Here we search for the strain along [11-20] under uniaxial stress that brings the volume per atom of V3Ga3N8 (P-6) to 12.877 Å³, to within 0.006 Å³. Each trial is a calculation with r2SCAN in the unnamed plane-wave code. Only -1.6, -0.8, 0, +0.8 and +1.6 % are available as settings for the runs, and any answer must be chosen from among them.

We begin with a first run at 0 %, which gives 12.894 Å³. With a value that is too high, we can use what physics tells us to pick the next setting. In this case stretching a crystal usually gives it more volume, which points toward -1.6 %, and that setting gives 12.833 Å³. A straight line through the last two runs reaches the target at about -0.45 %. The nearest setting available is -0.8 %, and it gives 12.865 Å³. Here the search ends without a match. The settings -0.8 % and 0 % sit next to each other, and the target 12.877 Å³ falls between their results, but both miss it by more than the tolerance allows. The nearest is -0.8 %, which gives 12.865 Å³, and drawing a straight line between the two results suggests the target would be met at about -0.47 %.